What biaxial strain in the (001) plane brings the maximum zone-centre phonon frequency without LO shift of Ga4As3P (Amm2) to a target value

Here the goal is a maximum zone-centre phonon frequency without LO shift of 329.3 cm⁻¹ for Ga4As3P (Amm2), within 2.0 cm⁻¹, and the setting to vary is biaxial strain in the (001) plane. All runs use r2SCAN in the unnamed code. Runs were only possible at -3, -1.5, 0, +1.5 and +3 %, so the answer is limited to those points.

I began at 0 % and got 344.7 cm⁻¹. That is too high, and one run doesn't show which way to go, so the second run is at -1.5 %. It gives 352.6 cm⁻¹. Linearly, the last two runs point to about +2.9 %. I used +3 %, the nearest setting, and got 328.1 cm⁻¹. That is within tolerance of the target, so the search stops here.

For reference, this table lists every run from the steps above, in order.

| strain (%) | max. phonon at Γ, no LO shift (cm⁻¹) |
|---|---|
| 0 | 344.7 |
| -1.5 | 352.6 |
| 3 | 328.1 |